### The lattice parameter c of FeNiB (Ima2) as a function of pressure

Calculations with PBEsol in VASP 6.6.1 were used to determine the pressure for which FeNiB (Ima2) reaches a lattice parameter c of 4.9363 Å, within 0.0040 Å. The available runs are restricted to 0, 4, 8 and 16 GPa, and intermediate settings were not computed.

Starting at 16 GPa, we obtain 4.8802 Å.

The value so far is too low, and since pressure usually shortens the lattice parameters, the next run moved to 4 GPa, which gave 4.9365 Å. This is within the tolerance, which ends the search after two runs.